The goal is a volume per atom of 9.62 Å³ for Si3N4 (I-43d), give or take 0.02 Å³. The question is what pressure gets there. We use vdW-DF-cx calculations in SIESTA to find out. Runs were possible at a fixed set of settings only. These were 0, 2, 4, 6 and 8 GPa.

A first calculation at 0 GPa gives 9.77 Å³.

It is known that pressure lowers the volume per atom. With the value too high, the search turns to 2 GPa. The result there is 9.69 Å³.

Fitting a straight line to the last two runs gives about 3.8 GPa. So the next run is at 4 GPa. It gives 9.61 Å³.

The target is reached, and the search ends after three runs.